The aim here is to find the biaxial strain in the (010) plane for which TaW2MoSe8 (Pmm2) has a mean nearest-neighbour distance of 2.536 Å, within 0.001 Å, using PBE+D3(BJ) calculations in VASP 6.6.1. Runs are limited to -1, 0, +1 and +2 %, and no intermediate settings are available.

We begin at 0 %, which gives 2.542 Å. So far the value is too high. It is known that stretching a crystal usually moves its atoms apart. The search therefore moves to -1 %, which gives 2.536 Å. The target value is thus reached within the tolerance, and the search ends at this point.